Which of 12 crystals of space group P4/mmm has a density of 6.579 g/cm³, within 0.200 g/cm³, was determined by calculating the density of the candidates one by one with MACE-MPA-0 in MACE.

For each candidate, the mean atomic mass is already known and is given in the table below.

```json
[
  {"candidate": "ScNi4N5", "mean atomic mass (u)": 35},
  {"candidate": "Ga2PN", "mean atomic mass (u)": 46},
  {"candidate": "Rb2ScTa2O8", "mean atomic mass (u)": 54},
  {"candidate": "Cd4Te3Se", "mean atomic mass (u)": 114},
  {"candidate": "RuW", "mean atomic mass (u)": 142},
  {"candidate": "Sr2SnPbO6", "mean atomic mass (u)": 60},
  {"candidate": "In3Ni9C", "mean atomic mass (u)": 68},
  {"candidate": "RbKCd2Cl6", "mean atomic mass (u)": 56},
  {"candidate": "Y3Zn2Cu", "mean atomic mass (u)": 77},
  {"candidate": "Mg2Cd2SO3", "mean atomic mass (u)": 44},
  {"candidate": "BaSr2PbO", "mean atomic mass (u)": 107},
  {"candidate": "TiAlRh2", "mean atomic mass (u)": 70}
]
```

The choice of the next candidate was based on earlier results for crystals of space group P4/mmm, according to which a higher mean atomic mass is mostly accompanied by a higher density.

The search was started with RuW, giving 15.732 g/cm³.

As the value was too high, Rb2ScTa2O8 was taken next because of its lower mean atomic mass of 54 u. A value of 5.456 g/cm³ was obtained.

This result is too low, so a crystal with a higher mean atomic mass was chosen next: In3Ni9C, whose mean atomic mass is 68 u. It gave 9.009 g/cm³.

This result is too high, so a crystal with a lower mean atomic mass was chosen next: RbKCd2Cl6, whose mean atomic mass is 56 u. It gave 3.169 g/cm³.

Fitting a straight line to the last two results pointed to a mean atomic mass of about 63 u. Next was Sr2SnPbO6, with 60 u, the nearest available. Result: 6.676 g/cm³.

With this value, the crystal sought was found, and no further candidates were examined.